Worked example: the strain along [001] under uniaxial stress at which BaTiO3 (cubic perovskite) reaches a given volume per atom

For BaTiO3 (cubic perovskite) we seek the strain along [001] under uniaxial stress that brings its volume per atom to 13.22 Å³, allowing a tolerance of 0.01 Å³. The calculations are run with MACE-MPA-0 in MACE. The settings at which a run can be made are -1, 0, +1 and +2 %, and none besides.

A first calculation at 0 % yields 13.10 Å³. As the current value is too low and stretching a crystal usually gives it more volume, the search moves to +2 %. This gives 13.22 Å³. This meets the target of 13.22 Å³ within the tolerance, and the search ends after two runs.